Screening crystals that contain magnesium by elastic constant C33

Which of the 13 crystals that contain magnesium has an elastic constant C33 of 42.42 GPa, give or take 10.00 GPa? I checked one candidate at a time with PBEsol calculations in VASP.

Here is the formation energy for each candidate, taken from earlier calculations:

| candidate | formation energy (eV/atom) |
|---|---|
| MgSiAs2 (I-42d) | −0.29 |
| MgZnCd2O4 (R3m) | −1.51 |
| Mg4ZnO5 (I4/m) | −2.54 |
| Mg2Zn2TeS3 (P3m1) | −0.88 |
| NaMgP (P4/nmm) | −0.61 |
| MgTe (wurtzite) | −0.82 |
| Mg3Al2O6 (R3m) | −2.84 |
| MgCd2Te2Se (P3m1) | −0.60 |
| Ca2MgS3 (P-3m1) | −1.95 |
| MgZn2Cd3O6 (P31m) | −1.41 |
| Li2MgCd (P6_3/mmc) | −0.09 |
| Mg2GaAgSe4 (I-42m) | −0.81 |
| KMg4As2P (P4/mmm) | −0.62 |

To choose, I relied on what earlier results show for crystals that contain magnesium: where the formation energy is higher, the elastic constant C33 is mostly lower.

1. Mg2GaAgSe4 came first and gave 62.86 GPa.
2. That is too high, so the next candidate needed a higher formation energy: KMg4As2P, with −0.62 eV/atom. It gave 42.72 GPa.

That puts it within the tolerance, so I stopped the search with this crystal.